# LiNbO3 (R3c): adjusting strain along [11-20] under uniaxial stress to reach a chosen minimum direct gap

Task for LiNbO3 (R3c): tune the strain along [11-20] under uniaxial stress until the minimum direct gap hits 4.881 eV, within 0.007 eV. All runs use HSE06 in VASP 6.6.1. We take structures that were relaxed beforehand with PBE, not with the method of these calculations. The setup allows runs at 0, +0.8, +1.6 and +2.4 % and at no other settings.

Starting point 0 %. Result: 4.939 eV. The value from the first run, at an end of the range, is too high. The search therefore continues on the remaining side with +1.6 %, and the result is 4.832 eV.

From the last two runs a straight line gives roughly +0.87 %. We take +0.8 % as the nearest setting. Result: 4.881 eV. This meets the target of 4.881 eV, so no further runs are needed.